Here the target is a maximum zone-centre phonon frequency without LO shift of 509.74 cm⁻¹ for Si3Ge (Pmn2_1), within 1.00 cm⁻¹, and the quantity we vary is the biaxial strain in the (001) plane. Calculations are done with LDA in CP2K 2026.2. Keep in mind that calculations are available only at -1.5, -0.75, 0, +0.75 and +1.5 %, so the answer has to be one of these settings.

At 0 %, the first calculation yields 504.22 cm⁻¹.

The result falls short of the target. A second point is needed to see the trend, and at −1.5 % we find 516.34 cm⁻¹.

A straight line through the last two runs reaches the target at about −0.68 %. The nearest available setting is −0.75 %, which gives 510.25 cm⁻¹.

This is within the tolerance, so the search stops here.